Finding which of the 9 crystals that contain nitrogen has a maximum zone-centre phonon frequency without LO shift of 971 cm⁻¹, within 9 cm⁻¹, meant calculating the candidates one after the other, which I did with vdW-DF in SIESTA.

Earlier calculations give the mean nearest-neighbour distance for every candidate, and I have collected these in the following table.

| candidate | mean nearest-neighbour distance (Å) |
|---|---|
| WN (wurtzite) | 2.021 |
| GaInN2 (P3m1) | 2.055 |
| Al2PN (P3m1) | 2.060 |
| ZrN (rock salt) | 2.323 |
| ZnSiN2 (R3m) | 1.808 |
| TaN (WC type) | 2.256 |
| HfN (rock salt) | 2.297 |
| ScN (rock salt) | 2.279 |
| GaAlN2 (P-4m2) | 1.940 |

For crystals that contain nitrogen, earlier results show the mean nearest-neighbour distance and maximum zone-centre phonon frequency without LO shift mostly move in opposite directions: where the mean nearest-neighbour distance is larger, the maximum zone-centre phonon frequency without LO shift is mostly lower. That guided the choice. The search began with HfN, at 464 cm⁻¹. That is too low, so next I took a crystal with a smaller mean nearest-neighbour distance: GaAlN2, whose mean nearest-neighbour distance is 1.940 Å. It gave 662 cm⁻¹. Since the result was below the target, I moved to ZnSiN2, with a smaller mean nearest-neighbour distance of 1.808 Å, and got 968 cm⁻¹. That matches 971 cm⁻¹, so this crystal is the one the search was after.